### Tuning the share of Hf replaced by Zr to reach a chosen lattice parameter c in Hf4CN3 (Cmmm)

Which share of Hf replaced by Zr brings the lattice parameter c of Hf4CN3 (Cmmm) to 3.2358 Å? We accept anything within 0.0005 Å. To find out, we run PET-OMat-S in UPET. The catch is that runs exist for 0, 6.25, 12.5 and 25 % and for nothing in between.

Start with 6.25 %. The value comes out at 3.2290 Å. The value is below the target. We do not yet know the direction, so the next run is at 0 %. That gives 3.2263 Å. A linear estimate from the last two points puts the target near 22.0 %. We run at 25 %, the closest available setting. That gives 3.2361 Å. This meets the target 3.2358 Å within the tolerance. No more runs are needed.